For NbSiC2 (Pm), I searched for the biaxial strain in the (001) plane that brings the density to 4.856 g/cm³ ± 0.010 g/cm³. All runs used PET-OMAD-S in UPET. Calculations can be carried out at 0, +1.2, +2.4 and +3.6 % and at no other setting.

Starting point: +1.2 %, result 5.001 g/cm³. The last value was too high. Because stretching a crystal usually lowers its density, I chose +2.4 % for the next run, and it gave 4.933 g/cm³. From a straight line through the last two runs I expected the target near +3.8 %. The run at +3.6 %, the nearest setting, gave 4.862 g/cm³. The result lies within the tolerance of the target, so no further runs are needed.